### Searching germanium-doped crystals for a crystal with a wanted substitution energy

Using VASP with r2SCAN, we calculate the substitution energy of 12 germanium-doped crystals, one at a time, until one reaches 1.194 eV within 0.100 eV. For each candidate, the change in volume per atom is already known from earlier calculations:

```
candidate	crystal structure	defect	change in volume (%)
AlIn2SbAs2	P3m1	Ge-doped, cell of 24 atoms	0.838
Al3Pt2	P-3m1	Ge-doped, cell of 30 atoms	0.203
KGa3	F222	Ge-doped, cell of 24 atoms	0.068
Al4NiCu	P3m1	Ge-doped, cell of 24 atoms	0.196
MgGa2SnAs4	I-42m	Ge-doped, cell of 32 atoms	0.903
SrSiO3	cubic perovskite	Ge-doped, cell of 40 atoms	1.524
Zr6AlSn	Pm-3	Ge-doped, cell of 32 atoms	-0.494
HfSi2	Cmcm	Ge-doped, cell of 30 atoms	0.430
AlGaSbAs	R3m	Ge-doped, cell of 28 atoms	0.920
NbAsO5	P4/nmm	Ge-doped, cell of 28 atoms	0.063
Nb2AlC	P6_3/mmc	Ge-doped, cell of 32 atoms	-0.221
AlN	wurtzite	Ge-doped, cell of 48 atoms	3.798
```

Earlier results for germanium-doped crystals show that those with a larger change in volume per atom mostly have a higher substitution energy, which guides our choice among them.

1. The first candidate is Ge-doped SrSiO3, with a substitution energy of 2.777 eV.
2. The value is above the target. The next candidate should have a smaller change in volume per atom. Ge-doped AlIn2SbAs2 has 0.838 %, and it gives 1.476 eV.
3. To bring the value down, the search moves to a smaller change in volume per atom and takes Ge-doped HfSi2 (0.430 %), which gives 0.142 eV.

After three runs, the search ends without a match. The results so far, together with the rule guiding the search, place the wanted change in volume per atom between 0.430 % and 0.838 %, but none of the untried candidates falls in that range. The closest result was that of Ge-doped AlIn2SbAs2, at 1.476 eV.